### Finding the biaxial strain in the (001) plane that gives Nb2Pb2O7 (Fd-3m) a chosen band gap

At which biaxial strain in the (001) plane does the band gap of Nb2Pb2O7 (Fd-3m) reach 1.048 eV, within 0.005 eV? We answer this with PBE calculations in VASP. We can run the calculation only at -2.4, -1.6, -0.8 and 0 %.

At 0 %, the starting point, the calculation yields 1.081 eV. An extreme setting starts the search, and its result exceeds the target. This leaves candidates on one side only. Among them, −1.6 % comes next and gives 1.019 eV. A straight line through the two latest runs meets the target near −0.85 %. The closest setting on offer is −0.8 %. It returns 1.051 eV. The result is close enough to the target of 1.048 eV, so no further run is needed.